Here we search 15 crystals that contain selenium for a volume per atom of 18.181 Å³ within 0.800 Å³. We run CHGNet 0.3.0 calculations in the chgnet package, one candidate after the other. We do know one thing in advance: the mean atomic mass of each candidate, listed below.

| candidate | structure | mean atomic mass (u) |
|---|---|---|
| Li2Se | antifluorite | 31 |
| Cr2CdSe4 | spinel | 76 |
| Ga2CuAgSe4 | I-4 | 78 |
| MnCu2SnSe4 | Pmm2 | 77 |
| Nb2Se5 | I4/mmm | 83 |
| MnSeO4 | Cmcm | 33 |
| CaSnSeO2 | Amm2 | 54 |
| La2ScFeSe6 | Fm-3m | 85 |
| ZrTiSe4 | P4/nbm | 76 |
| Mn2SeSO8 | Amm2 | 29 |
| SiSnSe2S2 | C2 | 61 |
| ZnSe | wurtzite | 72 |
| MgPbTeSe | P3m1 | 110 |
| Cd5HgTe3Se3 | Cm | 115 |
| AlGaIn2Se6 | R3 | 80 |

Earlier results for crystals that contain selenium suggest a trend: a higher mean atomic mass usually comes with a larger volume per atom. The choice of candidates follows this trend. Our first calculation is for MnCu2SnSe4, with a result of 24.148 Å³. That is too high, so we turn to a crystal with a lower mean atomic mass: SiSnSe2S2, with 61 u. It gives 27.793 Å³. With SiSnSe2S2, the result moved away from the target although the mean atomic mass pointed the other way. We take this into account and go on. Since we are above the target, we move to a lower mean atomic mass. The candidate is Mn2SeSO8 (29 u), and it gives 13.283 Å³. Fitting a straight line through the last two points, we aim for a mean atomic mass of about 40 u. That leads us to MnSeO4 (33 u), which gives 13.913 Å³. The result is below the target, so the next candidate should have a higher mean atomic mass. We take CaSnSeO2, whose mean atomic mass is 54 u, and get 17.901 Å³. This result agrees with 18.181 Å³ within the tolerance, and the search ends with this crystal after five runs.